Problem: among 14 crystals of space group Fm-3m, find one with a minimum direct gap within 0.10 eV of 1.64 eV. Method: TPSS, in VASP, calculating one candidate after another. These calculations start from structures that had already been relaxed with PBEsol. The mean atomic mass is already known for every candidate, as listed below.

| candidate | mean atomic mass (u) |
|---|---|
| La2TiCdO6 | 53 |
| LaScAl2O6 | 33 |
| Cs3GaCl6 | 68 |
| Ba2HfTiO6 | 60 |
| LaAl2BiO6 | 50 |
| Sr2VGaO6 | 39 |
| ScPb2SbO6 | 68 |
| Ti2SnPbO6 | 52 |
| Sr2VInO6 | 44 |
| ScPb2BiO6 | 76 |
| SrTi2SnO6 | 40 |
| Sr2MgWO6 | 48 |
| Cs3BiCl6 | 82 |
| Ba2TaAlO6 | 58 |

We can be guided by a trend seen before in crystals of space group Fm-3m: those with a higher mean atomic mass mostly have a larger minimum direct gap. We start with LaAl2BiO6. The calculation gives 2.34 eV. Too high. We therefore choose Sr2VGaO6, whose mean atomic mass is lower (39 u), and find 1.62 eV. This is the crystal we were looking for, so the search ends after two runs.